## Adjustment of share of In replaced by Ga to obtain a given lattice parameter a in InTe (I4/mcm)

At which share of In replaced by Ga does the lattice parameter a of InTe (I4/mcm) come to 7.9601 Å, within a tolerance of 0.0060 Å? This is established through calculations with PBEsol using GPAW 26.7.0. For this purpose, computations are limited to the values 0, 25, 50, 75 and 100 %.

The first run, at 25 %, gives 8.1512 Å.

This value is too high, and a single run does not indicate in which direction to proceed. A second run is therefore made at 75 %, giving 7.9744 Å.

Since the previous change was in the right direction but too small, the setting is advanced to 100 %, where the result is 7.9594 Å.

The value falls within the accepted tolerance, which brings the search to an end after three runs.

Interpolating between the calculated points, the target of exactly 7.9601 Å would be reached at approximately 98.8 %.